Goal: find the share of Ge replaced by Si that gives BaGe2 (I4_1/amd) a mean nearest-neighbour distance of 2.68 Å, to within 0.01 Å. Each run is a PBEsol calculation in GPAW. The available settings are 0, 25, 50, 75 and 100 %. No other settings can be run.

Starting at 50 % yields 2.71 Å. The result is above the target. A single run cannot tell the direction, so the next one is at 75 %. It gives 2.68 Å. This lies within the tolerance of the target. The search took two runs.